Problem: find the strain along [100] under uniaxial stress for which the volume per atom of Ti3WSi4 (Pm) is 14.63 Å³, within 0.01 Å³. Method: calculations with PET-OMat-S, carried out in UPET. Only the settings -1, -0.5, 0, +0.5 and +1 % are available for the runs, so the answer has to be one of these.

The search begins with a run at -1 %, which gives 14.56 Å³. The value so far is too low. Since stretching a crystal usually gives it more volume, the next setting to try is -0.5 %, which gives 14.60 Å³. The linear estimate from the last two runs is about -0.12 %. The closest setting we can use is 0 %, and there the result is 14.63 Å³. Since this value lies within the tolerance, no further run is needed.